This memo covers a search through 9 crystals of space group P4/mmm that contain tin for a linear thermal expansion coefficient at 300 K of 16.2 ×10⁻⁶/K, with a tolerance of 0.2 ×10⁻⁶/K. I run PBEsol calculations in VASP on one candidate at a time.

From earlier calculations I already have the shear modulus of every candidate. They are listed here.

```
candidate,shear modulus (GPa)
LaSn2Pb,29
LaSnPb2,26
NaSn,20
SnPbTe2,29
Cd3SnSe4,29
Cd3SnS4,34
Cd3SnTe4,24
Mg4SiSn,34
Mg4GeSn,33
```

Earlier results for crystals of space group P4/mmm that contain tin show that those with a higher shear modulus mostly have a smaller linear thermal expansion coefficient at 300 K. This relation guides the choice among the candidates. First run: Mg4SiSn, giving 15.2 ×10⁻⁶/K. That is too low, so the next candidate should have a lower shear modulus. I chose Mg4GeSn, whose shear modulus is 33 GPa. It gives 16.1 ×10⁻⁶/K. The result meets the target value 16.2 ×10⁻⁶/K, so this is the crystal I was looking for.